**Search over pressure for a target density in Ca4BiAs (I4mm)**

Calculations with PET-OMAD-S in UPET were run to find the pressure that brings the density of Ca4BiAs (I4mm) to 4.433 g/cm³, within 0.010 g/cm³. For this search, the permitted settings are 0, 0.5, 1, 1.5 and 2 GPa and no others.

The first run, at 1 GPa, gives 4.329 g/cm³. Because pressure raises the density, a value that is too low calls for a move toward 2 GPa. The run there gives 4.434 g/cm³. This lies within the tolerance, and the search ends here.